At what pressure does the change in volume per atom of ZrHfBr3Cl3 (P31m) reach -8.1 %, within 0.3 %? We answer this with PBE+D3(BJ) calculations in VASP 6.6.1. We can carry out calculations at 0.5, 1, 1.5 and 2 GPa, and at no other settings.

Starting at 0.5 GPa, we obtain -3.4 %. Starting from an extreme setting gave a value above the target. That leaves only the settings on one side, and 1.5 GPa comes next, at -8.1 %. Close enough to -8.1 %, so the search is complete.